### WP2 (Cmc2_1) and thickness of a film with (010) faces: a step-by-step search for a wanted density of states near the Fermi level

The task is to find the thickness of a film with (010) faces at which WP2 (Cmc2_1) has a density of states near the Fermi level of 0.325 states/eV per atom, give or take 0.010 states/eV per atom. We use PBE in Quantum ESPRESSO and try one setting after another. Only 5.6, 11.2, 16.8 and 22.4 Å are available as settings for the runs, and any answer must be chosen from among them.

To get started, we calculate at 11.2 Å and obtain 0.381 states/eV per atom.

So far the result is too high. With only one point we do not know which way the setting should move, so a second run at 22.4 Å follows, giving 0.294 states/eV per atom.

The target is bracketed by the runs at 11.2 Å and 22.4 Å. A run at 16.8 Å, between them, gives 0.329 states/eV per atom.

The result lies within the tolerance, which means the search is finished. Reaching 0.325 states/eV per atom took three runs.